**Looking among crystals of space group P3m1 that contain hydrogen for a given minimum optical phonon frequency**

To find a crystal with a minimum optical phonon frequency of 120.6 cm⁻¹, within 2.0 cm⁻¹, among 8 crystals of space group P3m1 that contain hydrogen, we calculate the minimum optical phonon frequency of the candidates one by one, with PBE in VASP 6.6.1. For each candidate the mean nearest-neighbour distance is known from earlier calculations, and the values are as follows.

| candidate | mean nearest-neighbour distance (Å) |
|---|---|
| CaGaSiH | 2.09 |
| BaGaSnH | 2.23 |
| CaGaSnH | 2.17 |
| BaAlSiH | 2.15 |
| SrGaGeH | 2.14 |
| SrGaSnH | 2.20 |
| SrGaSiH | 2.12 |
| BaGaGeH | 2.17 |

We are guided by earlier results for crystals of space group P3m1 that contain hydrogen, in which those with a larger mean nearest-neighbour distance mostly show a lower minimum optical phonon frequency.

First we calculate SrGaGeH and obtain 108.9 cm⁻¹. The value falls short, so we go to SrGaSiH, whose mean nearest-neighbour distance of 2.12 Å is smaller. We obtain 120.5 cm⁻¹. So this is the crystal in question, and no further candidates need to be checked.